Which of 10 crystals that contain germanium has a density of 9.1 g/cm³, within 0.2 g/cm³? Calculations with PBEsol in GPAW 26.7.0, one candidate at a time, can find out.

Known values of mean atomic mass for all candidates are collected below.

| candidate | mean atomic mass (u) |
|---|---|
| Ge4Te2SeS (Pm) | 82.1 |
| TiGe2O6 (C2/c) | 32.1 |
| TaNbGe4 (P2) | 94.1 |
| W6Si2Ge (P-62m) | 136.9 |
| TiGeO4 (C2) | 30.7 |
| GeTe (R3m) | 100.1 |
| Si3Ge4C (Cm) | 48.3 |
| NiPd2PtGe4 (Pm) | 94.6 |
| Si7Ge8Sn (P-4m2) | 56.0 |
| NiGeS2 (P-3m1) | 48.9 |

Among crystals that contain germanium, a higher mean atomic mass has mostly gone together with a higher density in earlier results, and that pattern guides the search. The search starts with Ge4Te2SeS, which gives 5.7 g/cm³. Below the target, then. Next in line is GeTe, chosen for its higher mean atomic mass of 100.1 u, and it gives 6.4 g/cm³. To bring the value up, a crystal with a higher mean atomic mass is chosen: W6Si2Ge, at 136.9 u. It gives 15.4 g/cm³. In the end, no crystal turned up. Between 100.1 u and 136.9 u is where the mean atomic mass of the sought crystal ought to fall, according to both the rule behind the search and the values obtained so far, but every candidate not yet tried lies outside that band. The best near miss was GeTe, at 6.4 g/cm³.